Question: which of 12 crystals of three elements has a band gap of 2.65 eV, within 0.20 eV? The band gap is calculated for one candidate at a time with LDA in Quantum ESPRESSO. Geometries come from an earlier relaxation with PBEsol.

Known in advance for all candidates: the mean atomic mass.

| candidate | mean atomic mass (u) |
|---|---|
| KAlO2 (Fd-3m) | 24.5 |
| Si3GeO8 (C2) | 23.7 |
| ZrHf3O8 (P2_1) | 62.9 |
| YAuO2 (P6_3/mmc) | 79.5 |
| MgZnO2 (P4/mmm) | 30.4 |
| Si4SnC5 (R3m) | 29.1 |
| In4Ag3Au (P3m1) | 122.5 |
| Fe3Co2Ni (P4/mmm) | 57.3 |
| Cu3SbS3 (R3c) | 58.4 |
| BaNi2As2 (I4/mmm) | 80.9 |
| InTlS2 (I4/mcm) | 95.8 |
| Si2SnO6 (C2) | 30.1 |

Guide for the search: in crystals of three elements, earlier results pair a higher mean atomic mass mostly with a smaller band gap.

The first candidate, Cu3SbS3, gives 0.68 eV. A lower mean atomic mass should raise the result. Candidate KAlO2 (24.5 u) gives 2.77 eV. This crystal meets the target within tolerance, found after two runs. End of search.